# Choosing the biaxial strain in the (0001) plane at which Cu3TeS3Cl (R3m) attains a required in-plane stress

This section looks for the biaxial strain in the (0001) plane at which the in-plane stress of Cu3TeS3Cl (R3m) comes to -0.42 GPa (to within 0.07 GPa). The calculations use SevenNet-0 in SevenNet. The choice of settings is limited to -1.6, -0.8, +0.8 and +1.6 %, and no further values can be calculated.

At +1.6 %, the starting point, the result is 0.52 GPa. The value so far is too high. Since more stretching needs more tensile stress, the next setting to try is -0.8 %, which gives -0.47 GPa. This is within the tolerance of the target, and the search is complete. An interpolation between the runs puts the point of exactly -0.42 GPa at roughly -0.679 %.